Using the unnamed code and PBE, we look for the biaxial strain in the (0001) plane at which the calculated volume per atom of Cd3Hg2Se2S3 (R3m) equals 27.72 Å³, allowing a deviation of 0.03 Å³. The set of possible settings is fixed: runs can be made at -1.5, -1, -0.5 and 0 %, but not at any other value.

A first run at 0 % gives a value of 27.82 Å³. Since the value is too high and stretching a crystal usually gives it more volume, there is no need to test settings on the other side. The next run, at −0.5 %, produces 27.66 Å³. Since −0.5 % and 0 % are neighbouring settings and neither of their results comes within the tolerance of the target, there is nothing left to try, even though the target of 27.72 Å³ lies between them. We therefore record −0.5 %, with 27.66 Å³, as the closest setting, and note that linear interpolation puts the target at about −0.31 %.